The search covers 9 films with (110) faces that contain ruthenium and seeks a work function of 5.22 eV, within 0.04 eV. The work function of each candidate is calculated separately with PBEsol in GPAW.

The following table reports the mean nearest-neighbour distance of each candidate from earlier calculations.

| candidate | crystal structure | film | mean nearest-neighbour distance (Å) |
|---|---|---|---|
| NiRu3(110) | Pmmm | 4.3 Å | 2.4966 |
| AgIrRu2(110) | – | 8 Å, Ag at the surface | 2.6146 |
| RuSi(110) | CsCl type | 4.1 Å | 2.4639 |
| Li2Hf3Ru5(110) | – | 11 Å, Li at the surface | 2.6578 |
| Zr5Pt2Ru3(110) | – | 11 Å, Pt at the surface | 2.7696 |
| Al3Ru2(110) | I4/mmm | 6.5 Å | 2.5275 |
| Al2CuRu(110) | Cmme | 8.6 Å | 2.5028 |
| TiNbRu2(110) | Heusler | 4.4 Å | 2.5347 |
| Zr5Co2Ru3(110) | – | 11 Å, Co at the surface | 2.6771 |

For films with (110) faces that contain ruthenium, earlier results indicate that the mean nearest-neighbour distance and the work function mostly move in opposite directions: a larger mean nearest-neighbour distance tends to accompany a smaller value of work function. The choice of candidates follows this. Starting with Zr5Pt2Ru3(110), the work function is found to be 3.94 eV. To raise the value, the next candidate is NiRu3(110), with a smaller mean nearest-neighbour distance of 2.4966 Å. Its result is 5.20 eV. With this result the search for a crystal matching 5.22 eV is complete.